Suppose we need a crystal with an effective electron mass of 0.158 mₑ, within 0.009 mₑ, and we have 13 crystals of space group P3m1 to choose from. The effective electron mass is calculated with r2SCAN+D3(BJ)-ATM in the unnamed plane-wave code, one candidate at a time. The table below lists the minimum direct gap of all candidates, taken from calculations done earlier.

| candidate | minimum direct gap (eV) |
|---|---|
| GaAlP2 | 2.1 |
| Ga2Tl2Se3S | 0.5 |
| GaAlSb2 | 0.6 |
| Zn8Te2Se3S3 | 0.8 |
| Ga2In2Se3S | 1.1 |
| Al2SbAs | 1.0 |
| AlGa2As2P | 1.5 |
| Ga3InTe2Se2 | 0.6 |
| Al3AsP2 | 2.9 |
| In4AsP3 | 0.8 |
| ScInN2 | 1.8 |
| Al3InN4 | 1.9 |
| Al3Sb2As | 0.7 |

We can let earlier results guide the search. Among crystals of space group P3m1, those with a larger minimum direct gap have mostly also shown a larger effective electron mass. The first candidate is Al3InN4, and the calculation gives an effective electron mass of 0.299 mₑ. This is too high, so we next try a crystal with a smaller minimum direct gap: Zn8Te2Se3S3, whose minimum direct gap is 0.8 eV. It gives 0.162 mₑ. Since this result falls within the tolerance, we have found the crystal that matches 0.158 mₑ, after two runs.